Which thickness of a film with (10-10) faces brings the surface energy of PtRh (R-3m) to 1.328 J/m², within 0.020 J/m²? Calculations with SevenNet-l3i5, done in SevenNet, settle this. Runs are possible only at 3.9, 4.7, 5.5 and 6.3 Å.

The first run, at 3.9 Å, gives 1.687 J/m². The value from the first run is too high. That run used an extreme setting, so only one direction is left. We take 5.5 Å next. The result is 1.362 J/m². The value moved toward the target but did not reach it. So the run at 6.3 Å goes further. It gives 1.314 J/m². This lies within the tolerance. The search is complete after three runs.